## Finding the biaxial strain in the (0001) plane at which WMoSeS3 (P3m1) reaches a target effective hole mass

To find out at which biaxial strain in the (0001) plane the effective hole mass of WMoSeS3 (P3m1) equals 0.683 mₑ to within 0.010 mₑ, a series of PBE+D3(BJ) calculations was run in VASP 6.6.1. Only the settings -2, -1, 0, +1 and +2 % were available for the runs.

The first run, at 0 %, gives 0.728 mₑ. Because the value is too high and the direction is not yet known, the next run was made at +2 %, and it gives 0.635 mₑ. According to a straight line through the last two points, the target lies at about +1.0 %. The nearest setting that can be used is +1 %, which gives 0.687 mₑ. This value is sufficiently close to the target, and so no further runs were needed.